The question: at which pressure does the change in volume per atom of InAlSb2 (R3m) reach −4.161 %, within 0.200 %? We answer it with PBE calculations in CP2K. The setting is limited to a fixed set. It can take 0.5, 1, 1.5 and 2 GPa, and nothing in between.

At 1.5 GPa, the first run gives −3.249 %. That is above the target. A single run cannot tell the direction, so we also try 1 GPa. It gives −2.231 %. Draw a straight line through the last two points. It hits the target near 1.95 GPa. The next run is at 2 GPa and gives −4.212 %. This is within the tolerance. The search ends after three runs.